Matching the mean nearest-neighbour distance of WC (WC type) to a target through the shear strain between [1-100] and [11-20]

Using the unnamed code and r2SCAN, we sought the shear strain between [1-100] and [11-20] at which the mean nearest-neighbour distance of WC (WC type) comes to 2.1871 Å, with a tolerance of 0.0006 Å. We can run at 0, +1.2, +2.4 and +3.6 % and at no other setting.

The first run, at 0 %, gives 2.1996 Å.

Since the first run was already at an end of the range and came out too high, all remaining settings lie on one side. +1.2 % is next and gives 2.1952 Å.

A straight line through the last two runs reaches the target near +3.4 %. The nearest available setting, +3.6 %, gives 2.1870 Å.

The result is within tolerance, which ends the search after three runs.